# Dependence of the volume per atom of NbP (I4_1md) on share of Nb replaced by Ta

At which share of Nb replaced by Ta does the volume per atom of NbP (I4_1md) come to 15.208 Å³, within 0.010 Å³? The question is addressed by calculations with LDA, carried out in SIESTA 5.4.2. Runs can be carried out at 0, 25, 50, 75 and 100 %, and at no other settings.

The first run, at 25 %, gives 15.311 Å³.
Because the value exceeds the target and one run gives no direction, the next calculation is made at 50 %, with the result 15.255 Å³.
From a straight line through the latest two points, the target is expected at about 71 %. The next run therefore uses 75 %, the closest available setting, and yields 15.204 Å³.
This lies within the tolerance, and the search ends.

In order of execution, the runs are summarized in the table below.

| share replaced (%) | volume per atom (Å³) |
|---|---|
| 25 | 15.311 |
| 50 | 15.255 |
| 75 | 15.204 |